At which share of Te replaced by Se does the lattice parameter c of FeTe2 (Pnnm) reach 3.707 Å, within 0.010 Å? This is answered with PBEsol calculations in the unnamed code. Calculations can be carried out only at the following settings: 0, 25, 50, 75 and 100 %.

The first run, at 25 %, gives 3.771 Å.

The result lies above the target, but one run cannot tell which way to move. At 0 %, the second run gives 3.835 Å.

Using a straight line through the last two runs, the estimate is about 50 %. The nearest setting, 50 %, yields 3.701 Å.

The search is complete, since this value is within the tolerance.